Searching among crystals of space group R3m that contain silicon for a prescribed elastic constant C12

This section follows a search among 11 crystals of space group R3m that contain silicon for an elastic constant C12 of 124.44 GPa, within 4.00 GPa, in which the candidates are calculated one at a time with MACE-MPA-0 in MACE 0.3.16.

Earlier calculations provide the formation energy for every candidate, as collected below.

| candidate | formation energy (eV/atom) |
|---|---|
| TiWSiC | −0.44 |
| SiPb3 | 0.39 |
| HfVSiC | −0.50 |
| NbCrSiC | −0.28 |
| Co2Ni2PtSi10 | −0.43 |
| NbVSiC | −0.47 |
| SiGe7Sn2 | 0.05 |
| Ta2Ni3Ru2Si8 | −0.29 |
| ZrWSiC | −0.33 |
| Zn3CdSiSnO8 | −1.73 |
| TiNbSiC | −0.65 |

Earlier results for crystals of space group R3m that contain silicon show that those with a higher formation energy mostly have a lower elastic constant C12. This guides the choice among the candidates. The first candidate is NbVSiC, whose elastic constant C12 comes out as 119.06 GPa. The value is below the target, and the next candidate is therefore TiNbSiC, whose formation energy of −0.65 eV/atom is lower. Its result is 126.45 GPa. With this value inside the tolerance, the crystal in question has been found.